Selecting one of the crystals that contain magnesium by its band gap

This experiment searches 14 crystals that contain magnesium for a band gap of 3.83 eV, allowing 0.20 eV either way. Each candidate is calculated separately with r2SCAN+rVV10, using the unnamed plane-wave code.

The table below summarises the volume per atom for each candidate, taken from earlier calculations.

```
candidate             volume per atom (Å³)
Sr3MgFe2O6 (P4/mmm)                  13.55
MgCd3Co2O6 (P31m)                    13.77
MgZnSn2O4 (P4mm)                     14.42
MgCdPb2O4 (I4mm)                     17.52
MgO (rock salt)                       9.23
MgHfN2 (I4_1/amd)                    11.08
MgHfAl2O6 (R32)                       9.29
SrMgNb2Pb2O9 (P-3m1)                 12.88
MgSiO3 (R-3)                          8.71
Mg3BeC8 (Immm)                       11.84
MgWO4 (P2/c)                         10.82
MgZn2Cd3O6 (P31m)                    13.79
MgZn2CdO4 (Amm2)                     13.28
Mg4SiGeSn2O12 (R3)                    9.95
```

For crystals that contain magnesium, earlier results suggest that the volume per atom and the band gap mostly move in opposite directions. Candidates with a larger volume per atom are therefore expected to have a smaller band gap.

The first run is for MgHfAl2O6 and gives 4.52 eV.

Because the last result exceeds the target, MgWO4 is taken next for its larger volume per atom of 10.82 Å³. Its result is 3.80 eV.

With this the search is complete. This crystal meets the target of 3.83 eV within the tolerance.